**Finding the share of In replaced by Al that gives InAs (zinc blende) a chosen maximum zone-centre vibration frequency**

Problem: find the share of In replaced by Al for which the calculated maximum zone-centre vibration frequency of InAs (zinc blende) lies within 3.00 cm⁻¹ of 351.48 cm⁻¹. Method: PBE, in GPAW. Only the following settings are available for runs: 25, 50, 75 and 100 %.

At 50 %, the starting point, the result is 338.97 cm⁻¹. This is too low, and one run cannot tell us which way to go. A second run at 100 % gives 376.52 cm⁻¹. A straight line through the last two runs reaches the target at about 67 %. The nearest available setting is 75 %, which gives 353.01 cm⁻¹. We have reached the target of 351.48 cm⁻¹ within the tolerance, which ends the search.